The task is to find, among 13 crystals that contain fluorine, a crystal whose maximum zone-centre phonon frequency without LO shift is 796.22 cm⁻¹ within 20.00 cm⁻¹. Each candidate is calculated in turn with PET-MAD-S 1.6, using UPET. Before the search, the mean nearest-neighbour distance of each candidate is known from previous calculations, as listed below.

```json
[
  {"candidate": "Ba3CdF8", "structure": "Pm-3m", "mean nearest-neighbour distance (Å)": 2.492},
  {"candidate": "BaCa2F6", "structure": "P-3m1", "mean nearest-neighbour distance (Å)": 2.364},
  {"candidate": "Li2AgF3", "structure": "I4/mmm", "mean nearest-neighbour distance (Å)": 2.002},
  {"candidate": "SrCdF4", "structure": "R-3m", "mean nearest-neighbour distance (Å)": 2.354},
  {"candidate": "Sn2INF4", "structure": "Pmmm", "mean nearest-neighbour distance (Å)": 2.198},
  {"candidate": "KAlF4", "structure": "I-4m2", "mean nearest-neighbour distance (Å)": 1.868},
  {"candidate": "Cs3RbF4", "structure": "Im-3m", "mean nearest-neighbour distance (Å)": 3.106},
  {"candidate": "Cd2NF", "structure": "R-3m", "mean nearest-neighbour distance (Å)": 2.377},
  {"candidate": "Rb4VGaF12", "structure": "P-3m1", "mean nearest-neighbour distance (Å)": 2.051},
  {"candidate": "Ba2Zr2N3F3", "structure": "P4mm", "mean nearest-neighbour distance (Å)": 2.245},
  {"candidate": "Na2MgF4", "structure": "I4/mmm", "mean nearest-neighbour distance (Å)": 2.009},
  {"candidate": "Re2N3F3", "structure": "C2", "mean nearest-neighbour distance (Å)": 1.844},
  {"candidate": "SrCa2F6", "structure": "P-3m1", "mean nearest-neighbour distance (Å)": 2.360}
]
```

Earlier results for crystals that contain fluorine show that those with a larger mean nearest-neighbour distance mostly have a lower maximum zone-centre phonon frequency without LO shift. This guides the choice of the next candidate.

First comes Rb4VGaF12, whose maximum zone-centre phonon frequency without LO shift is 695.93 cm⁻¹. The value falls short of the target. A crystal with a smaller mean nearest-neighbour distance is next, KAlF4 with 1.868 Å, and it gives 786.93 cm⁻¹. After two runs, KAlF4 gives 786.93 cm⁻¹ and meets the target.